### A computational search of crystals that contain bromine for a specified density

Using PET-MAD-S 1.6 in UPET, we calculate the density of 11 crystals that contain bromine in sequence until one reaches 5.31 g/cm³ within 0.08 g/cm³. Each candidate's mean atomic mass, known in advance, is given in the table.

```
candidate,structure,mean atomic mass (u)
Pb2SbBr,P4/mmm,154
CsPbI2Br,Pmmm,135
NaAgBrCl,R3m,62
BaBrF,P4/nmm,79
Na8Tl2Br2Cl7F,Pm,51
AgBr,zinc blende,94
CsNaGeBr6,F-43m,79
Cu2IBr,P-4m2,83
Na2Br3,R-3c,57
Na2PdI2Br4,I4/mmm,81
InBr,CsCl type,97
```

Guided by earlier results for crystals that contain bromine, in which the density is mostly higher where the mean atomic mass is higher, the search proceeds accordingly.

The search begins with CsNaGeBr6. Its calculated density is 3.66 g/cm³. To raise the result, the search moves to a higher mean atomic mass with CsPbI2Br (135 u), which gives 4.90 g/cm³. Drawing a straight line through the last two results suggests a mean atomic mass near 154 u. The nearest remaining candidate is Pb2SbBr (154 u), giving 7.69 g/cm³. The search ends without a match. The results so far and the guiding rule place the wanted crystal at a mean atomic mass between 135 u and 154 u, yet no untried candidate lies in that interval. The closest result, 4.90 g/cm³, belongs to CsPbI2Br.